Which of 12 crystals that contain germanium has a density within 0.200 g/cm³ of 4.726 g/cm³? Candidates are calculated one by one with PBEsol in SIESTA. Known values of mean atomic mass for all candidates are listed here.

\begin{tabular}{lr}
\hline
candidate & mean atomic mass (u) \\
\hline
MgZnGeO4 (Imma) & 32.3 \\
HfSiGe2 (P-4m2) & 88.0 \\
TaSiGe (Fdd2) & 93.9 \\
TaW3Si3Ge (Pmm2) & 111.2 \\
Ba6GeO8 (Fm-3m) & 68.3 \\
La3AlGe (Pm-3m) & 103.3 \\
RbKGeF6 (P3m1) & 34.6 \\
SiGe3 (P-3m1) & 61.5 \\
Zn2AuGe (F-43m) & 100.1 \\
SrCuPdGe2 (I-4m2) & 80.6 \\
Ge9Pb (Imm2) & 86.1 \\
GeSiO3 (cubic perovskite) & 29.7 \\
\hline
\end{tabular}

In earlier results for crystals that contain germanium, the mean atomic mass and the density mostly rise together: a higher mean atomic mass comes with a higher density. This is used to select candidates.

1. The first candidate is HfSiGe2, with a density of 5.951 g/cm³.
2. Above target. Next is SrCuPdGe2, chosen for its lower mean atomic mass (80.6 u), with the result 7.043 g/cm³.
3. The result for SrCuPdGe2 moved away from the target, against the rule of thumb, so mean atomic mass alone does not decide the outcome. The search continues. To bring the value down, SiGe3 is calculated next, with a lower mean atomic mass of 61.5 u. It yields 4.532 g/cm³.

This is within the tolerance. The search ends after three runs with this crystal.